Target formation energy among crystals of space group R3m that contain bromine

One candidate at a time, PBEsol calculations in GPAW give the formation energy of 15 crystals of space group R3m that contain bromine, until one reaches -0.9015 eV/atom within 0.0700 eV/atom. The table lists the mean nearest-neighbour distance of the candidates, taken from earlier calculations.

<table>
<tr><th>candidate</th><th>mean nearest-neighbour distance (Å)</th></tr>
<tr><td>RbYBr2Cl2</td><td>2.85</td></tr>
<tr><td>K2WI3Br3</td><td>2.84</td></tr>
<tr><td>Cs2SeI3Br3</td><td>2.95</td></tr>
<tr><td>Ag2IBr</td><td>2.70</td></tr>
<tr><td>InAgBr2</td><td>2.75</td></tr>
<tr><td>ZnCdAsBr</td><td>2.49</td></tr>
<tr><td>Cs2TeBr3Cl3</td><td>2.87</td></tr>
<tr><td>Rb2TeBr3Cl3</td><td>2.84</td></tr>
<tr><td>In2Ni3PBr</td><td>2.33</td></tr>
<tr><td>KYBr2Cl2</td><td>2.84</td></tr>
<tr><td>AgAuBr2</td><td>2.63</td></tr>
<tr><td>KTiPBr</td><td>2.71</td></tr>
<tr><td>K2TeI3Br3</td><td>3.00</td></tr>
<tr><td>MnInBr3</td><td>2.71</td></tr>
<tr><td>CsKSI3Br3</td><td>2.83</td></tr>
</table>

Earlier results for crystals of space group R3m that contain bromine show that those with a larger mean nearest-neighbour distance mostly have a lower formation energy, which guides the choice. We start with Ag2IBr, which gives -0.3523 eV/atom. To lower the result, RbYBr2Cl2 is chosen for its larger mean nearest-neighbour distance of 2.85 Å. It gives -2.0864 eV/atom. The last two results, joined by a straight line, point to a mean nearest-neighbour distance of about 2.75 Å. The nearest candidate left is InAgBr2 (2.75 Å), which gives -0.4612 eV/atom. By a straight line through the two latest results, the target lies near a mean nearest-neighbour distance of 2.78 Å. CsKSI3Br3, at 2.83 Å, is nearest and gives -0.9127 eV/atom. At -0.9127 eV/atom, CsKSI3Br3 reaches the target of -0.9015 eV/atom. In total, four runs were needed.